# Determination of the biaxial strain in the (0001) plane yielding a specified density for PtRu5 (P-6m2)

A density of 13.60 g/cm³, within 0.02 g/cm³, was sought for PtRu5 (P-6m2) by varying the biaxial strain in the (0001) plane. All runs were performed with PBE in the unnamed plane-wave code. Runs are restricted to the settings -0.75, 0, +0.75 and +1.5 %.

Initially, a value of 13.48 g/cm³ was obtained at +1.5 %. Because stretching a crystal usually lowers its density, a value that is too low indicates on which side the next setting should lie. Accordingly, 0 % was tried, with a result of 13.75 g/cm³. A straight line through the last two runs reaches the target at about +0.83 %. The nearest available setting, +0.75 %, gave 13.61 g/cm³. The value agrees with the target of 13.60 g/cm³ within the tolerance, and the search was therefore stopped after three runs.